**Worked example: searching crystals that contain oxygen for a given band gap**

Suppose a band gap of 6.5 eV is required, within 0.1 eV. Which of 13 crystals that contain oxygen provides it? We calculate candidates one at a time, using the unnamed plane-wave code with r2SCAN+rVV10.

For every candidate, the mean atomic mass is known in advance:

```
candidate         structure  mean atomic mass (u)
Rh2O3                  R-3c                    51
SiO2                   C2/c                    20
Li2ZrO3                C2/c                    26
MgO               CsCl type                    20
SrO2                   Pnma                    40
BiVO4              I4_1/amd                    54
SnO                    Cmce                    67
LiNbO3                  R-3                    30
Ga2O3                 P-3m1                    37
Rh2O3           tetradymite                    51
ZnO                P6_3/mmc                    41
BaTiO3                  R3m                    47
SrZrO3     cubic perovskite                    45
```

Among crystals that contain oxygen, earlier results show that the band gap is mostly smaller where the mean atomic mass is higher. This rule guides the search.

We begin with Ga2O3 and obtain 3.0 eV.

As the value falls short of the target, the next candidate should have a lower mean atomic mass. This is SiO2, at 20 u, which gives 6.5 eV.

Since this crystal meets the target, the search is complete after two runs.